## A screen of crystals of four elements by shear modulus

Here the question is which of 11 crystals of four elements gives a shear modulus of 80 GPa. A deviation of 3 GPa is allowed. The shear modulus is calculated candidate by candidate, using PBEsol in Quantum ESPRESSO.

We start from known values. Earlier calculations give the formation energy of all candidates, listed here.

<table>
<tr><th>candidate</th><th>structure</th><th>formation energy (eV/atom)</th></tr>
<tr><td>CaCu2SnSe4</td><td>I-42m</td><td>−0.6062</td></tr>
<tr><td>CaZnSbF</td><td>P4/nmm</td><td>−1.7250</td></tr>
<tr><td>InTlAg2I4</td><td>I422</td><td>−0.5060</td></tr>
<tr><td>Sr2VAlO6</td><td>Fm-3m</td><td>−2.9585</td></tr>
<tr><td>AlGa2SbAs2</td><td>I-4m2</td><td>−0.2644</td></tr>
<tr><td>KNaPdH4</td><td>I-4m2</td><td>−0.2757</td></tr>
<tr><td>Al2GaAs2N</td><td>I-4m2</td><td>−0.4507</td></tr>
<tr><td>Zn3HgSeS3</td><td>P3m1</td><td>−0.5939</td></tr>
<tr><td>YScGaN3</td><td>P3m1</td><td>−1.3034</td></tr>
<tr><td>BaSrZr2O6</td><td>Pmm2</td><td>−3.3516</td></tr>
<tr><td>SrCa2AsN</td><td>P4/mmm</td><td>−1.0865</td></tr>
</table>

Earlier results cover crystals of four elements. In them, the shear modulus is mostly lower where the formation energy is higher. This helps decide which candidate to try.

The first candidate is CaZnSbF. Its shear modulus comes out at 15 GPa. This lies below the target. A lower formation energy should help. BaSrZr2O6 is taken next, with a formation energy of −3.3516 eV/atom. The result is 82 GPa. The value lies within the tolerance. The crystal we wanted has been found.